Screening films that contain chlorine for a target electron affinity

Among 10 films that contain chlorine, we seek one with an electron affinity of 3.67 eV (within 0.10 eV). Candidates are calculated singly, with PBE+D3(BJ) in VASP, until one meets this. The crystal structures had been relaxed beforehand with another method, PBEsol. Each candidate's band gap, known from earlier work of this kind, is given in the table that follows.

\begin{tabular}{lrrr}
\hline
candidate & crystal structure & film & band gap (eV) \\
\hline
CuCl(11-20) & wurtzite & 7.4 Å & 1.413 \\
Na2BrCl(110) & P4/mmm & 5.8 Å & 4.729 \\
Cu5I2Cl3(110) & – & 9 Å, I at the surface & 0.865 \\
CsRbCl2(110) & P4/mmm & 13.5 Å & 4.629 \\
Cd2PCl(11-20) & P3m1 & 4.3 Å & 1.980 \\
KCl(001) & rock salt & 15.6 Å & 5.072 \\
Cu5Cl3F2(110) & – & 9 Å, F at the surface & 0.705 \\
KClO4(001) & Pnma & 10.9 Å & 5.593 \\
Rb2CdCl4(100) & I4/mmm & 13.0 Å & 3.215 \\
BaCl2(010) & Pnma & 9.3 Å & 5.079 \\
\hline
\end{tabular}

Since earlier results for films that contain chlorine show the electron affinity mostly to be smaller when the band gap is larger, the candidates are chosen with this in mind.

Starting with Na2BrCl(110), we obtain an electron affinity of 1.95 eV.

Since the value falls short of the target, the next candidate should have a smaller band gap. This is Cd2PCl(11-20), at 1.980 eV, which yields 3.69 eV.

Since this agrees with 3.67 eV, the crystal sought has been found, after two runs.